### Finding the strain along [1-100] under uniaxial stress that gives LaPt5 (P6/mmm) a set density

The strain along [1-100] under uniaxial stress is sought at which the density of LaPt5 (P6/mmm) comes to 16.80 g/cm³ (tolerance 0.01 g/cm³). Method: PBEsol in GPAW 26.7.0. Runs are possible only at -1.6, -0.8, 0, +0.8 and +1.6 %.

A first run at 0 % yields 16.85 g/cm³. The current value is too high. As stretching a crystal usually lowers its density, +1.6 % is the setting to try next. It gives 16.75 g/cm³. A straight line through the last two runs reaches the target near +0.80 %. The nearest available setting, +0.8 %, gives 16.80 g/cm³. This lies within the tolerance. Done after three runs.